**Dependence of the volume per atom of Al2AsP (P3m1) on biaxial strain in the (10-10) plane**

To locate the biaxial strain in the (10-10) plane that brings the volume per atom of Al2AsP (P3m1) to 22.335 Å³ (tolerance 0.070 Å³), we carried out a series of PBE+D3 calculations with CP2K 2026.2. Calculations are available only at the following settings: -1.5, 0, +1.5 and +3 %.

At -1.5 %, the calculation gives 21.439 Å³. Because stretching a crystal usually gives it more volume, a value that is too low indicates on which side the target lies. The next run was therefore made at +1.5 % and yielded 22.340 Å³. The result is within the tolerance, so no further runs were required.